The task is to find, among 10 films that contain nitrogen, one with a band gap of 1.39 eV, within 0.06 eV. Candidates are calculated one after another with PBE in VASP. The following table collects the mean nearest-neighbour distance of the candidates, as obtained in earlier calculations.

| candidate | crystal structure | film | mean nearest-neighbour distance (Å) |
|---|---|---|---|
| GaN(10-10) | wurtzite | 8.4 Å | 1.892 |
| GaInAsN(11-20) | P3m1 | 3.7 Å | 2.096 |
| Zr4Hf2C3N3(100) | C2/m | 9.8 Å | 2.199 |
| TaN(11-20) | WC type | 8.7 Å | 2.163 |
| BN(110) | zinc blende | 16.6 Å | 1.545 |
| HfTiN(010) | Cmmm | 3.8 Å | 2.103 |
| VMoN2(11-20) | P-6m2 | 8.5 Å | 2.042 |
| YScInN3(010) | Imm2 | 7.1 Å | 2.297 |
| Nb2CN(11-20) | P3m1 | 9.9 Å | 2.023 |
| MgSnN2(11-20) | P3m1 | 5.2 Å | 2.021 |

For films that contain nitrogen, earlier results suggest that the band gap is mostly smaller where the mean nearest-neighbour distance is larger. We use this as a guide.

1. We start with TaN(11-20), which gives 0.00 eV.
2. The result lies below the target, so we pick GaN(10-10), whose mean nearest-neighbour distance of 1.892 Å is smaller. Its result is 1.48 eV.
3. Because the last result is too high, the next choice is MgSnN2(11-20), a crystal with a larger mean nearest-neighbour distance (2.021 Å). It gives 0.28 eV.

The outcome of this search is negative. Based on the results in hand and on the rule that steered the choice of candidates, we expected the right crystal to have a mean nearest-neighbour distance somewhere between 1.892 Å and 2.021 Å. The remaining candidates all lie outside that range, so no further run was set up. Of the crystals computed, GaN(10-10) gave the nearest value, 1.48 eV.